### Solution: tuning the lattice parameter c of Y2Ti2S3O3 (P-4m2) through the pressure

The task is to find the pressure that brings the lattice parameter c of Y2Ti2S3O3 (P-4m2) to 12.137 Å within 0.020 Å. I use PBEsol in Quantum ESPRESSO for each run. Only the following settings can be computed: 0, 2.5, 5 and 7.5 GPa.

The first run, at 0 GPa, gives 12.299 Å. With the value too high, I use the fact that pressure usually shortens the lattice parameters and pick 2.5 GPa next. This gives 12.149 Å. This satisfies the tolerance, so no further run is needed.